Among 14 crystals that contain molybdenum, the aim is to find one whose formation energy is -1.034 eV/atom, within 0.030 eV/atom. Each candidate is calculated in turn with PBE+D3(BJ) using VASP. The following values of mean nearest-neighbour distance come from earlier calculations on the candidates.

```
candidate     structure  mean nearest-neighbour distance (Å)
TiMo2Se3S3         P3m1                                 2.45
WMo3S8             Imm2                                 2.40
MoPBr            P6_3mc                                 2.49
V2WMoS8           P-6m2                                 2.37
W3MoSe3S5            Pm                                 2.44
Mo4TeSe4S3         P3m1                                 2.48
MoAsBr            P-6m2                                 2.61
PtMoTe2Se2         P3m1                                 2.61
Mo3Te2S4             Cm                                 2.47
Nb2Mo2Te3Se5       P3m1                                 2.61
NbWMo2S8           P3m1                                 2.42
VMo2SnS8          P-6m2                                 2.44
TaMo3S8            Imm2                                 2.41
W3MoTeSe4S3          Pm                                 2.47
```

Earlier results for crystals that contain molybdenum show that those with a larger mean nearest-neighbour distance mostly have a higher formation energy. This guides the choice of the next candidate.

The first candidate is TiMo2Se3S3, with a formation energy of -0.928 eV/atom. That is too high, so a crystal with a smaller mean nearest-neighbour distance comes next: NbWMo2S8, whose mean nearest-neighbour distance is 2.42 Å. It gives -1.021 eV/atom. With this result the target is met, and the search among the crystals is complete.